**A worked example: setting the maximum zone-centre phonon frequency without LO shift of Li8PbO6 (R-3) through the shear strain between [1-100] and [0001]**

We wish to determine the shear strain between [1-100] and [0001] that brings the maximum zone-centre phonon frequency without LO shift of Li8PbO6 (R-3) to 635.29 cm⁻¹, to within 1.00 cm⁻¹. The calculations are made in VASP 6.6.1 with PBEsol. The available settings are limited to 0, +2.25, +4.5 and +6.75 %, and the answer must be sought among these.

The first run, at 0 %, gives 610.20 cm⁻¹. With the first run at an end of the range and its result too low, the remaining candidates lie on one side. +4.5 % is run next and gives 626.70 cm⁻¹.

Assuming a straight line through the two most recent points, we expect the target at about +6.8 %. The run at +6.75 %, the nearest available setting, gives 635.01 cm⁻¹. Since this value is close enough to the target of 635.29 cm⁻¹, the search is complete. It took three runs.